Tuning the change in volume per atom of Al2Cu2Ag2Au3 (P3m1) by pressure

A series of PET-OMat-S calculations in UPET 0.3.1 was undertaken to establish the pressure at which the change in volume per atom of Al2Cu2Ag2Au3 (P3m1) lies within 0.20 % of −1.28 %. The available settings are limited to 1.5, 3, 4.5 and 6 GPa, and calculations at intermediate values are not possible.

The initial run was made at 6 GPa and produced −4.45 %. The starting setting was the most extreme one available. Its value fell short of the target. Settings on the far side do not exist, so the search moved the other way. With 3 GPa, the value is −2.39 %. A straight line through the last two runs reaches the target at about 1.4 GPa. The nearest available setting is 1.5 GPa, which gave −1.24 %. The result is within the tolerance, so no further runs are required.